At which share of Pd replaced by Pt does the lattice parameter a of Li2Pd3SN8 (R-3m) reach 6.1179 Å, within 0.0040 Å? We answer this with calculations using r2SCAN in the unnamed code. Runs can be done at 0, 33.3, 66.7 and 100 %, and at no other setting.

At 66.7 %, the first run gives 6.0867 Å. The result is too low, and one point does not give a direction. A second run at 0 % gives 6.0423 Å.

The direction was wrong, so the next setting is on the other side: 100 %. It gives 6.1197 Å. The result meets the target of 6.1179 Å within the tolerance. The search stops here. Interpolated between the runs, the setting that gives exactly 6.1179 Å is about 98.2 %.

For reference, the runs described so far are given below in the order of calculation.

```
share replaced (%)   a (Å)
66.7                6.0867
0                   6.0423
100                 6.1197
```